Among 13 crystals that contain iodine, we look for a density of states near the Fermi level of 0.915 states/eV per atom, within 0.020 states/eV per atom. Calculations with r2SCAN in GPAW handle one candidate at a time. Before these calculations, the structures had already been relaxed with rev-vdW-DF2. The following table lists the known mean atomic mass of each candidate:

```
candidate,structure,mean atomic mass (u)
WBiI,P-6m2,173.24
Sb4PI,P4mm,107.49
WMoP2I2,P-6m2,99.26
WAsI,P-6m2,128.55
Al2PI,P-6m2,52.96
ScInBiI,P-6m2,123.91
SiSeI2,C2/m,90.21
Ru2I3Cl3,Amm2,86.15
Ni2SI2O,Pmm2,69.87
Ga2SbI,P-6m2,97.03
SiSI2,C2/m,78.49
ScInAsI,P-6m2,90.40
WMoBi2I2,P-6m2,158.59
```

Earlier results for crystals that contain iodine show a pattern. Those with a higher mean atomic mass mostly have a higher density of states near the Fermi level. That helps steer the search.

First up is WMoP2I2, with a result of 0.629 states/eV per atom. This is below the target. A candidate with a higher mean atomic mass should help, and WMoBi2I2 has one, at 158.59 u. Its result is 0.972 states/eV per atom. That is too high, so the next candidate should have a lower mean atomic mass. The choice is WAsI, whose mean atomic mass is 128.55 u. It gives 0.920 states/eV per atom. This crystal is the one the search was looking for.